**Biaxial strain in the (110) plane needed for a given density in Co4NiSi10 (I4/mmm)**

At which biaxial strain in the (110) plane does Co4NiSi10 (I4/mmm) reach a density of 5.08 g/cm³, within 0.01 g/cm³? Runs with PBEsol in VASP answer this. Runs are possible only at -3, -2, -1 and 0 %.

Starting at −1 %: 5.11 g/cm³.

As stretching a crystal usually lowers its density, a value that is too high calls for a step toward 0 %. That run gives 5.07 g/cm³.

The target is met within tolerance after two runs. No further runs.

For exactly 5.08 g/cm³, interpolation gives about −0.25 %.